Calculations with PET-OMat-S+D3(BJ) in UPET are used to find the biaxial strain in the (0001) plane at which Sc2GaIn2N5 (R3m) has a density of 6.504 g/cm³, within 0.010 g/cm³. The set of permitted settings is limited to -0.75, 0, +0.75 and +1.5 %.

The initial run is made at -0.75 % and gives 6.713 g/cm³. The current value is too high. Since stretching a crystal usually lowers its density, the next run uses +0.75 %, which gives 6.570 g/cm³. The last two runs define a straight line that meets the target at about +1.44 %. The nearest possible setting, +1.5 %, yields 6.499 g/cm³. That lies within the tolerance, which ends the search.